Which of 10 crystals that contain gallium has a longitudinal speed of sound of 6.792 km/s, within 0.200 km/s? The longitudinal speed of sound is calculated with PET-OMAD-S in UPET 0.3.1, one candidate at a time.

Earlier calculations give the mean nearest-neighbour distance for each candidate. The values are listed below.

| candidate | structure | mean nearest-neighbour distance (Å) |
|---|---|---|
| GaBN2 | P-4m2 | 1.703 |
| LuYGaN3 | P3m1 | 2.275 |
| Sc3AlGaN5 | Cm | 2.121 |
| Sc4GaN5 | C2/m | 2.196 |
| GaAuPdSb | P3m1 | 2.663 |
| GaB2P3 | I-4m2 | 2.047 |
| ScGaInN3 | P2_1/m | 2.180 |
| GaAlAs2 | P-4m2 | 2.457 |
| Ga3SbP2 | P3m1 | 2.395 |
| ScGaInN3 | P-3m1 | 2.208 |

The choice is guided by earlier results. For crystals that contain gallium, a larger mean nearest-neighbour distance mostly means a lower longitudinal speed of sound.

The first candidate is GaBN2. Its longitudinal speed of sound comes out at 9.459 km/s. Above target. We move to a larger mean nearest-neighbour distance and calculate GaB2P3, at 2.047 Å. This gives 7.993 km/s. Drawing a straight line through the last two points gives a mean nearest-neighbour distance near 2.329 Å. LuYGaN3, at 2.275 Å, is the nearest remaining choice. It yields 5.389 km/s. The last two results, joined by a straight line, suggest a mean nearest-neighbour distance of about 2.152 Å. Next is ScGaInN3 (P2_1/m), whose mean nearest-neighbour distance of 2.180 Å comes nearest. It gives 6.979 km/s. This crystal meets the target. No further candidates are needed.